Selecting, from crystals of four elements, a crystal of given density of states at the Fermi level

The question considered here is which of 10 crystals of four elements reaches a density of states at the Fermi level of 0.866 states/eV per atom to within 0.030 states/eV per atom. Calculations in SIESTA with WC address it, candidate by candidate. Prior to these calculations, the crystal structures were relaxed with PBEsol. The following table lists the known mean atomic mass of each candidate.

| candidate | mean atomic mass (u) |
|---|---|
| NiPtSiGe (Pmn2_1) | 89 |
| La2MnCoPb2 (P-4m2) | 134 |
| FeMoBiP (P3m1) | 98 |
| TiWCN (P-3m1) | 64 |
| Ca2TiCrO6 (P4/mmm) | 28 |
| Y2MnCoPb2 (P-4m2) | 118 |
| FeMoAsP (P3m1) | 64 |
| Ca2TiMnO6 (P4/mmm) | 28 |
| Ca2TiMoO6 (P4/mmm) | 32 |
| FeMoSbP (P3m1) | 76 |

The choice of candidates draws on earlier results for crystals of four elements, which indicate that a higher mean atomic mass mostly goes together with a higher density of states at the Fermi level.

1. As the first candidate, Ca2TiMoO6 is calculated, yielding a density of states at the Fermi level of 0.235 states/eV per atom.
2. Since the result falls short of the target, the next candidate is chosen with a higher mean atomic mass. This is FeMoBiP, with a mean atomic mass of 98 u, and its calculation yields 0.885 states/eV per atom.

The result matches the target of 0.866 states/eV per atom within the tolerance, so this crystal is identified as the one sought.